Which of the crystals that contain gold has the wanted density?

Our aim was to find a candidate among 12 crystals that contain gold with a density within 0.30 g/cm³ of 6.05 g/cm³. The calculations were done one crystal at a time in MACE with MACE-MPA-0.

For every candidate the mean atomic mass is already known, and we list it here.

```
candidate             mean atomic mass (u)
Ni4Ag2Au3Sn3 (P-3m1)                   116
In4CuAu (I422)                         120
FeNiAu2 (P4/mmm)                       127
InAu2Sn2Pb (R3m)                       159
AuPd (CsCl type)                       152
AlAu (R-3m)                            112
KCu2AuO2 (Imm2)                         66
CuAuHgI4 (P222)                        138
Rb2KAuO (P4/mmm)                        85
InAuPdSn (P3m1)                        134
MgAu2SiSe3S (Cm)                        89
LuAuSn (P6_3mc)                        164
```

Among crystals that contain gold, earlier results show that a higher density is mostly found where the mean atomic mass is higher. This guided our choice. The first candidate is Rb2KAuO, and its density comes out as 4.31 g/cm³. That falls short of the target. Moving to a higher mean atomic mass, we tried AlAu at 112 u, which gives 10.60 g/cm³. Following a straight line through the last two points, the target should be at a mean atomic mass of roughly 92 u. MgAu2SiSe3S (89 u) is the closest remaining candidate, and it gives 6.00 g/cm³. That is close enough, so this is the one.